Finding a target mean nearest-neighbour distance among crystals of space group P-3m1

We look for a mean nearest-neighbour distance of 1.17 Å, within 0.04 Å, among 14 crystals of space group P-3m1. Each candidate is calculated separately. The method is r2SCAN+D3(BJ)-ATM, the unnamed program. The known values of the mean atomic mass are these:

```json
[
  {"candidate": "LiHgB2C2", "mean atomic mass (u)": 42},
  {"candidate": "La2YAl3O9", "mean atomic mass (u)": 39},
  {"candidate": "Bi3Te2S", "mean atomic mass (u)": 152},
  {"candidate": "Hf3SnS8", "mean atomic mass (u)": 76},
  {"candidate": "Nb4CN3", "mean atomic mass (u)": 53},
  {"candidate": "Nb3Mo3C2N4", "mean atomic mass (u)": 54},
  {"candidate": "ZrTiS4", "mean atomic mass (u)": 45},
  {"candidate": "Bi3Te2O", "mean atomic mass (u)": 150},
  {"candidate": "Ga2SeS2", "mean atomic mass (u)": 57},
  {"candidate": "La2O3", "mean atomic mass (u)": 65},
  {"candidate": "Li13Sn5", "mean atomic mass (u)": 38},
  {"candidate": "ZnH2O2", "mean atomic mass (u)": 20},
  {"candidate": "Zr3Mo3C2N4", "mean atomic mass (u)": 53},
  {"candidate": "Bi3Te2Se", "mean atomic mass (u)": 160}
]
```

For crystals of space group P-3m1, earlier results link mean atomic mass and mean nearest-neighbour distance. Where the mean atomic mass is higher, the mean nearest-neighbour distance is mostly larger too. This helps us pick candidates.

We begin with Nb3Mo3C2N4 and obtain 2.20 Å. The result is too high. A crystal with a lower mean atomic mass should help. We choose ZnH2O2, at 20 u, and get 1.19 Å. It is within the tolerance, so the search ends with this crystal.